SnSe2 (single layer): biaxial strain in its plane required for a given maximum zone-centre phonon frequency without LO shift

Problem: at which biaxial strain in its plane does the maximum zone-centre phonon frequency without LO shift of SnSe2 (single layer) reach 244 cm⁻¹, within 2 cm⁻¹? Calculations with PBEsol in VASP answer this. Only the following settings are available for calculation: 0, +1.5, +3 and +6 %.

A first calculation at 0 % returns 260 cm⁻¹. The first run, made at the end of the available range, gave too high a value. This leaves the settings on one side only. Of these, +1.5 % is next, and it yields 253 cm⁻¹. A line through the last two points meets the target at about +3.4 %. The run at +3 %, the nearest setting, yields 245 cm⁻¹. The deviation from the target 244 cm⁻¹ is within the tolerance. The search ends here.